The task is to pick from 13 crystals that contain manganese one whose maximum zone-centre phonon frequency without LO shift is 341 cm⁻¹, to within 5 cm⁻¹. I run PET-OMat-S calculations in UPET for one candidate after another. Here is the mean nearest-neighbour distance of each candidate as known from earlier calculations.

| candidate | structure | mean nearest-neighbour distance (Å) |
|---|---|---|
| MnFe4Ni3Pd2 | P4mm | 2.55 |
| MnZn | CsCl type | 2.61 |
| MnPt4 | I4/mmm | 2.73 |
| MnCdSe2 | P3m1 | 2.58 |
| MnNi4PdPt2 | Pmm2 | 2.59 |
| MnFe2Pt9 | P4/mmm | 2.75 |
| MnPBr | Pca2_1 | 2.32 |
| Li2MnN2 | P-3m1 | 1.96 |
| MnFe4Co3Pt2 | Pm | 2.48 |
| Mn2CdSi | P4/mmm | 2.54 |
| MnCoNi3Pd3 | P4mm | 2.56 |
| Mn7Co | Im-3m | 2.46 |
| MnFe2Ni2Pd3 | Amm2 | 2.57 |

I choose using a trend from earlier results for crystals that contain manganese: where the mean nearest-neighbour distance is larger, the maximum zone-centre phonon frequency without LO shift is mostly lower.

1. My first choice is MnNi4PdPt2, which gives 243 cm⁻¹.
2. The result is below the target. Next I try MnFe4Co3Pt2, whose mean nearest-neighbour distance is smaller (2.48 Å), and obtain 281 cm⁻¹.
3. A straight line through the last two results puts the target at a mean nearest-neighbour distance of about 2.31 Å. Of the crystals left, MnPBr comes nearest (2.32 Å), and it gives 338 cm⁻¹.

This crystal meets the requirement, and the search ends.